Goal: find the strain along [0001] under uniaxial stress at which the density of AlGaO3 (R3c) is 5.264 g/cm³, give or take 0.004 g/cm³. The calculations are done with PBEsol in GPAW. Runs can only be done at the following settings: -3, -2, -1 and 0 %.

At 0 %, the first calculation gives 5.179 g/cm³. So far the result is too low. The physics helps here: stretching a crystal usually lowers its density. Following that, we go to −1 %, which gives 5.208 g/cm³. Drawing a straight line through the last two results puts the target near −2.9 %. We run the closest setting, −3 %, and get 5.266 g/cm³. This falls inside the tolerance, so the search is finished.